Selecting from crystals that contain cadmium by effective electron mass

Among 13 crystals that contain cadmium, we seek one with an effective electron mass of 0.35 mₑ ± 0.01 mₑ, computing candidates in turn with PBE+D3(BJ) using CP2K. From earlier calculations, the candidates have the following minimum direct gaps:

```
candidate	minimum direct gap (eV)
GaInCdO4 (R3m)	0.6
MgZn2CdTe4 (Cm)	1.1
AlInCdO4 (R3m)	1.1
Mg2CdCl6 (C2/m)	4.2
Zn4CdTe2S3 (R3m)	0.3
CdCu2SiSe4 (I-4)	0.4
Cd2TeSe (P-4m2)	0.5
MgZn2CdO4 (Cm)	0.7
ZnCdSe2 (P3m1)	0.7
MgZn2Cd2S5 (R3m)	1.4
MgCdSn2O6 (R3)	1.6
CdHgPCl (Pmm2)	1.2
MgZn2Cd2Te5 (R3m)	0.8
```

Among crystals that contain cadmium, a larger minimum direct gap has mostly gone with a larger effective electron mass in earlier results, and this guides the search.

MgZn2CdTe4 is tried first, with an effective electron mass of 0.09 mₑ. To raise the result, the next candidate has a larger minimum direct gap: Mg2CdCl6 at 4.2 eV, yielding 0.51 mₑ. To lower the result, the next candidate has a smaller minimum direct gap: MgZn2Cd2S5 at 1.4 eV, yielding 0.16 mₑ. Since the value lies below the target, we turn to MgCdSn2O6, whose minimum direct gap is larger at 1.6 eV. It gives 0.20 mₑ. No untried candidate has a minimum direct gap between 1.6 eV and 4.2 eV, the interval implied by the results so far and by the rule guiding the search. The search therefore ends without a match. The closest result is 0.20 mₑ, for MgCdSn2O6.